Tuning the minimum direct gap of ZrTi2Pb3O9 (Cmm2) by shear strain between [010] and [100]

This page records a search for the shear strain between [010] and [100] that brings the minimum direct gap of ZrTi2Pb3O9 (Cmm2) to 2.78 eV (tolerance 0.01 eV), using PBE+U as implemented in SIESTA 5.4.2. All calculations start from structures relaxed with PBE. Calculations are available only at 0, +2.25, +4.5 and +6.75 %.

Starting at 0 %, the calculation returns 2.93 eV.

The value from the first run, taken at an end of the range, was too high. Since the search cannot go further in that direction, it proceeds to +4.5 %, where the value is 2.78 eV. This agrees with the target of 2.78 eV within the tolerance, and the search ends after two runs.